The question is at which pressure the minimum direct gap of YGaIn2N4 (Pm) reaches 0.799 eV, within 0.006 eV. I approached it with LDA calculations in VASP. These values refer to structures relaxed beforehand with r2SCAN. It should be said that the calculations are restricted to 0, 1.5, 3 and 6 GPa.

At 0 GPa, the calculation gives 0.730 eV. An extreme setting was used first, and the value it produced is too low. The remaining options are all on one side, so the next run is at 3 GPa, with the result 0.796 eV. This agrees with 0.799 eV within the tolerance, so no further runs are needed.